Matching a target mean nearest-neighbour distance within crystals of space group P3m1 that contain carbon

I search 11 crystals of space group P3m1 that contain carbon for a mean nearest-neighbour distance of 2.4310 Å, within 0.0200 Å, calculating each candidate in turn with PET-MAD-S 1.6 in UPET 0.3.1.

Below, each candidate is listed with its mean atomic mass, which I already have.

```json
[
  {"candidate": "RuWC2", "mean atomic mass (u)": 77.2},
  {"candidate": "HfTiAsC", "mean atomic mass (u)": 78.3},
  {"candidate": "Si3GeC4", "mean atomic mass (u)": 25.6},
  {"candidate": "Si5C", "mean atomic mass (u)": 25.4},
  {"candidate": "ScTaInC", "mean atomic mass (u)": 88.2},
  {"candidate": "Ti2MoCN2", "mean atomic mass (u)": 38.6},
  {"candidate": "TiMo3CN3", "mean atomic mass (u)": 48.7},
  {"candidate": "TaV2Si3C6", "mean atomic mass (u)": 36.6},
  {"candidate": "Si7PbC8", "mean atomic mass (u)": 31.2},
  {"candidate": "SiGe2C", "mean atomic mass (u)": 46.3},
  {"candidate": "NbVBC", "mean atomic mass (u)": 41.7}
]
```

Among crystals of space group P3m1 that contain carbon, a higher mean atomic mass has mostly gone with a larger mean nearest-neighbour distance in earlier results, and this guides my choice.

The search begins with NbVBC. Its mean nearest-neighbour distance is 1.9676 Å.

Too low, so I move to a higher mean atomic mass and pick HfTiAsC (78.3 u). The result is 2.3313 Å.

That is too low, so I take a crystal with a higher mean atomic mass next: ScTaInC, whose mean atomic mass is 88.2 u. It gives 2.4232 Å.

With this crystal the search is complete after three runs.